### Mo2SeS3 (single layer): adjusting share of S replaced by Te to reach a given band gap

This entry determines, by PBEsol calculations in Quantum ESPRESSO, the share of S replaced by Te at which Mo2SeS3 (single layer) attains a band gap of 1.24 eV within 0.01 eV. Calculations can be done at 0, 16.7, 66.7, 83.3 and 100 % and at no other settings.

The first run, at 66.7 %, gives 1.27 eV. This lies too high, but from one point I cannot tell which way the setting should move. A second run at 16.7 % gives 1.60 eV. That moved away from the target. I go to the other side, to 100 %, and get 1.21 eV. The target lies between the results at 66.7 % and 100 %, so I run next at 83.3 %, between the two. It gives 1.24 eV. With this value inside the tolerance, the search is complete after four runs.